Calculations with r2SCAN in the unnamed plane-wave code are made, one candidate after another, to find which of 10 crystals with the half-Heusler structure reaches a net spin moment per atom of 1.367 μB within 0.030 μB. Earlier calculations provide the mean nearest-neighbour distance for every candidate. These values are given in the following table.

```
candidate  mean nearest-neighbour distance (Å)
MnRhSb                                   2.642
MnCuSb                                   2.637
GdPtBi                                   2.920
ErNiSb                                   2.717
FeNiSb                                   2.530
MnNiSb                                   2.550
TbNiSb                                   2.745
MnPtSb                                   2.690
DyPtBi                                   2.908
DyNiSb                                   2.739
```

Earlier results for crystals with the half-Heusler structure show that those with a larger mean nearest-neighbour distance mostly have a larger net spin moment per atom. This guides the choice of candidates.

For GdPtBi, the first candidate, the calculation yields 2.336 μB.

A smaller mean nearest-neighbour distance is called for, as the last value was too high. For MnCuSb, with a mean nearest-neighbour distance of 2.637 Å, the calculation gives 1.573 μB.

The last two results, joined by a straight line, suggest a mean nearest-neighbour distance of about 2.561 Å. Among the candidates not yet calculated, MnNiSb (2.550 Å) is closest. It gives 1.351 μB.

Since this result is within the tolerance, the crystal in question is the one looked for.